Search of crystals that contain indium for a crystal of given effective electron mass

This brief looks among 13 crystals that contain indium for one with an effective electron mass of 0.39 mₑ, with a tolerance of 0.01 mₑ. Runs use revPBE in GPAW 26.7.0, one candidate at a time. The geometries come from an earlier relaxation with PBEsol.

I start from the band gaps of the candidates, which earlier calculations provide:

```
candidate	structure	band gap (eV)
Al4GaInN6	Cm	2.40
ScInN2	P-4m2	1.42
ScInN2	Pmmm	1.24
Al4GaIn7N12	P3m1	0.53
AlGa4InN6	P3m1	1.11
Ga4In2As3P3	Cm	0.68
Al2InN3	Cc	2.10
Al2GaInO6	Cm	2.96
Sc2Al4GaInO12	P1	3.73
AlInCu2Te4	I-4	0.68
AlGaInP3	P3m1	1.26
Al2GaIn3N6	Cm	0.83
Ga5InAs3P3	Cm	0.83
```

I rely on a trend from earlier results for crystals that contain indium: those whose band gap is larger mostly have an effective electron mass that is larger.

1. My first run is for Ga4In2As3P3. The effective electron mass is 0.07 mₑ.
2. Below the target, so the next candidate should have a larger band gap. Sc2Al4GaInO12, at 3.73 eV, gives 0.39 mₑ.

This is the crystal I was looking for, so the search ends here.